# Selecting among crystals that contain nickel by degree of spin polarisation near the Fermi level

Calculations with HISS in the unnamed code are run on one candidate at a time to find which of 8 crystals that contain nickel has a degree of spin polarisation near the Fermi level of 13.2 %, within 3.0 %. The following table lists the candidates together with their mean atomic masses, which were available beforehand.

\begin{tabular}{lr}
\hline
candidate & mean atomic mass (u) \\
\hline
CoNiPd4Sn2 (Pmmm) & 97.6 \\
CoNi (CsCl type) & 58.8 \\
LiNi8 (I4/mmm) & 52.9 \\
NiAgO2 (R-3m) & 49.6 \\
FeNi3 (Cu3Au type) & 58.0 \\
CoNi3 (Cu3Au type) & 58.8 \\
MnAlNi2 (Heusler) & 49.8 \\
Fe2NiPt5 (I4/mmm) & 143.2 \\
\hline
\end{tabular}

For crystals that contain nickel, earlier results show that the mean atomic mass and the degree of spin polarisation near the Fermi level mostly move in opposite directions, with a higher mean atomic mass usually meaning a lower degree of spin polarisation near the Fermi level. This pattern guided which candidates were tried.

The search starts with NiAgO2, whose degree of spin polarisation near the Fermi level comes out at 100.0 %. That result is too high, so the next candidate is a crystal with a higher mean atomic mass: Fe2NiPt5, whose mean atomic mass is 143.2 u. It gives 11.1 %. That result matches the target of 13.2 %, so this crystal is the one that was sought.